The question here is which of 13 crystals of space group R3m has an elastic constant C33 of 110.2 GPa, within 2.0 GPa. I calculated the elastic constant C33 for one candidate at a time with GFN1-xTB in tblite 0.8.0. For each candidate, the volume per atom was already available from earlier calculations. These values are as follows.

| candidate | volume per atom (Å³) |
|---|---|
| TiSi8SnC10 | 11.5 |
| Ga5In2As7 | 24.4 |
| AlGa4SbAs4 | 24.5 |
| Al3In2AsP4 | 23.4 |
| Al4SbAsP2 | 22.2 |
| Ga4SbAs2P | 24.8 |
| Si3Sn | 24.1 |
| InBi3Te3 | 30.4 |
| Si5Sn3 | 25.8 |
| Ga6BiPO14 | 12.5 |
| MgGa4CdO8 | 11.4 |
| Si6GeSn | 23.2 |
| GaIn4As2P3 | 26.0 |

In earlier results for crystals of space group R3m, those with a larger volume per atom mostly had a lower elastic constant C33. I relied on this when choosing the next candidate.

A first calculation for AlGa4SbAs4 gave 106.6 GPa. With the result too low, a smaller volume per atom was called for, and Si3Sn (24.1 Å³) came next, giving 144.0 GPa. To bring the value down, I chose Ga5In2As7, whose volume per atom is larger at 24.4 Å³. Its result was 109.0 GPa. Its value matches the target of 110.2 GPa within the tolerance, so this is the crystal I was looking for.